### Setting the strain along [010] under uniaxial stress to reach a chosen volume per atom in TaNbO4 (Pmmm)

The task is to set the strain along [010] under uniaxial stress so that the volume per atom of TaNbO4 (Pmmm) is 12.216 Å³, give or take 0.005 Å³. We use PET-OMat-S calculations in UPET 0.3.1. Only the following settings are possible for the runs: -0.5, 0, +0.5 and +1 %.

We start at 0 %. The result is 12.147 Å³.

The value so far is too low. We know that stretching a crystal usually gives it more volume. So the next run used +0.5 %. It gave 12.182 Å³.

A linear estimate from the last two runs gives about +0.99 %. The closest setting we have is +1 %. The run there gives 12.216 Å³.

This result is within the tolerance. The search took three runs in total.